## Selecting from crystals of space group R-3 by elastic constant C11

The search covers 13 crystals of space group R-3, and ends when a candidate with an elastic constant C11 of 264.1 GPa, within 7.0 GPa, is found. Each PBE calculation is done in the unnamed code. Earlier calculations give the following mean nearest-neighbour distance for the candidates:

| candidate | mean nearest-neighbour distance (Å) |
|---|---|
| Li2TaPO6 | 1.80 |
| MgSiO3 | 1.83 |
| Li2TaSbO6 | 1.98 |
| NaNbO3 | 2.00 |
| GaInO3 | 2.01 |
| Li2TaAsO6 | 1.89 |
| MnNiO3 | 1.90 |
| Lu2O3 | 2.19 |
| PdPtF6 | 2.01 |
| Al3InO6 | 1.91 |
| Sc4Ti3O12 | 2.00 |
| TiMnO3 | 1.93 |
| Ga2O3 | 1.94 |

Candidates are picked using a trend seen in earlier results for crystals of space group R-3, where a larger mean nearest-neighbour distance mostly goes with a lower elastic constant C11.

The first candidate is Li2TaPO6, with an elastic constant C11 of 340.1 GPa. Since this lies above the target, the next candidate is Li2TaAsO6, with a larger mean nearest-neighbour distance of 1.89 Å. It gives 297.6 GPa. This is too high, so a crystal with a larger mean nearest-neighbour distance is tried next: TiMnO3, whose mean nearest-neighbour distance is 1.93 Å. It gives 288.4 GPa. The result exceeds the target, so a crystal with a larger mean nearest-neighbour distance is needed. Ga2O3, with 1.94 Å, gives 338.0 GPa. For Ga2O3 the result moves away from the target, which shows that the mean nearest-neighbour distance does not decide everything. As the result is too high, the search moves to a larger mean nearest-neighbour distance, choosing GaInO3 (2.01 Å). This gives 295.8 GPa. Too high, so Lu2O3 is chosen next for its larger mean nearest-neighbour distance of 2.19 Å. Its result is 266.1 GPa. That matches the target of 264.1 GPa, and the search stops after six runs.